**Density of TiSn3Se2S6 (C2) tuned by pressure**

Task: find the pressure at which the density of TiSn3Se2S6 (C2) reached 4.401 g/cm³, within 0.008 g/cm³. Calculations were run with PET-OMat-S in UPET. We could run the calculations at 0, 0.5, 1 and 1.5 GPa, and at no other settings.

The series began at 0 GPa, with a result of 4.293 g/cm³. Since the value was too low and pressure raises the density, the setting was moved to 1 GPa. That run gave 4.406 g/cm³. That met the target within the tolerance. The search was closed after two runs.